### Crystals of space group Cmmm: selection by density

Target: density of 4.46 g/cm³, tolerance 0.30 g/cm³, among 9 crystals of space group Cmmm. Density is computed per candidate, using PBEsol+D3 in GPAW. Known mean atomic mass for each candidate:

| candidate | mean atomic mass (u) |
|---|---|
| TiW | 115.9 |
| NbW | 138.4 |
| WMo | 139.9 |
| NbRu | 97.0 |
| TiSi | 38.0 |
| CuPd | 85.0 |
| Ge | 72.6 |
| TaW | 182.4 |
| TiNb | 70.4 |

The choice follows a trend seen before in crystals of space group Cmmm. A higher mean atomic mass there mostly means a higher density.

1. TiW is run first and gives 12.66 g/cm³.
2. Result too high. Next candidate TiSi, mean atomic mass 38.0 u, lower than before. Result 4.62 g/cm³.

Match found after two runs: this is the crystal that was sought.